Among 12 films that contain carbon, I searched for one with a work function of 3.4 eV, to within 0.1 eV, calculating candidates one by one with PBEsol in VASP 6.6.1.

I list the mean nearest-neighbour distance of each candidate here, as known from earlier calculations.

<table>
<tr><th>candidate</th><th>crystal structure</th><th>film</th><th>mean nearest-neighbour distance (Å)</th></tr>
<tr><td>Zr2TaC2N(001)</td><td>I4/mmm</td><td>20.5 Å</td><td>2.20</td></tr>
<tr><td>HfTi2CN2(010)</td><td>Imm2</td><td>8.7 Å</td><td>2.08</td></tr>
<tr><td>Ti3CN2(10-10)</td><td>P-3m1</td><td>10.4 Å</td><td>2.01</td></tr>
<tr><td>HfTiSiC(100)</td><td>Pmn2_1</td><td>4.6 Å</td><td>2.16</td></tr>
<tr><td>V2AlC(11-20)</td><td>P6_3/mmc</td><td>5.8 Å</td><td>2.12</td></tr>
<tr><td>Si13Ge2C5(11-20)</td><td>–</td><td>8 Å, Ge at the surface</td><td>2.00</td></tr>
<tr><td>ZrNb2CN2(001)</td><td>I4/mmm</td><td>13.3 Å</td><td>2.16</td></tr>
<tr><td>TiTaC2(11-20)</td><td>R-3m</td><td>6.2 Å</td><td>2.08</td></tr>
<tr><td>ZrHfCN(11-20)</td><td>P3m1</td><td>4.8 Å</td><td>2.12</td></tr>
<tr><td>TiNbCN(11-20)</td><td>R3m</td><td>4.6 Å</td><td>2.08</td></tr>
<tr><td>LiMoC2(11-20)</td><td>R-3m</td><td>6.1 Å</td><td>1.98</td></tr>
<tr><td>Ti4CN(100)</td><td>I-4m2</td><td>8.3 Å</td><td>2.03</td></tr>
</table>

Earlier results for films that contain carbon show that those with a larger mean nearest-neighbour distance mostly have a smaller work function. I use this to guide the choice.

The first run, on V2AlC(11-20), gives 4.0 eV. To bring the value down I go to a larger mean nearest-neighbour distance: Zr2TaC2N(001) at 2.20 Å gives 3.0 eV. To bring the value up I go to a smaller mean nearest-neighbour distance: HfTiSiC(100) at 2.16 Å gives 3.4 eV. This is the crystal I was looking for.